Which of the crystals that contain arsenic has the wanted band gap

We look for a crystal with a band gap of 0.92 eV, allowing 0.10 eV, among 14 crystals that contain arsenic. One candidate at a time is calculated with B3LYP in PySCF. The crystal structures were relaxed beforehand with PBE, a different method from the one used for the values here. The table below lists each candidate with its mean atomic mass, which is known in advance.

```
candidate  structure  mean atomic mass (u)
HgGeAsN         P3m1                    91
In3As2N        I-4m2                    85
Al3AsP2         P3m1                    36
B4As3N          Pmm2                    35
Ca3SbAs         Pmm2                    63
AlGa2AsP2       P3m1                    51
AlIn2As2P       P3m1                    73
Al4AsP3         Amm2                    34
HgSiAsN         P3m1                    79
Al3InAs4       P-43m                    62
Al2AsP          P3m1                    40
AlB2AsP2        P3m1                    31
HgSnAsN         P3m1                   102
Al4As3P        P-43m                    45
```

Earlier data on crystals that contain arsenic show a tendency that helps here. Those with a higher mean atomic mass mostly have a smaller band gap, and the next candidate is chosen accordingly.

1. The first calculation, for HgGeAsN, gives a band gap of 0.00 eV.
2. The result falls short, and the next choice is AlIn2As2P, whose mean atomic mass of 73 u is lower. It yields 1.28 eV.
3. A linear estimate from the last two results places the target near a mean atomic mass of 78 u. The closest remaining candidate is HgSiAsN, at 79 u. It gives 0.77 eV.

No crystal was found. Taken together, the computed values and the search rule indicate that the wanted mean atomic mass lies between 73 u and 79 u. None of the candidates not yet computed falls there. Of the crystals computed, HgSiAsN came closest, with 0.77 eV.